Sr2ZrTiO6 (I4/m): reaching a target minimum direct gap by varying the pressure

For Sr2ZrTiO6 (I4/m), we look for the pressure that brings the minimum direct gap to 3.10 eV, allowing a tolerance of 0.01 eV. Each run is a TPSS calculation in Quantum ESPRESSO. We take the crystal structures as relaxed earlier with PBEsol. Keep in mind that runs are possible at 0, 1.5, 3 and 6 GPa and at no other settings.

A first run at 0 GPa gives a value of 2.97 eV.

Since the first run sat at an extreme setting and gave too low a value, only one direction is left to search. The next run used 1.5 GPa. It gave 3.01 eV.

Fitting a straight line to the last two points, we expect the target at roughly 4.9 GPa. The closest available choice, 6 GPa, yields 3.10 eV.

With this, the target of 3.10 eV is met within the tolerance, and we stop.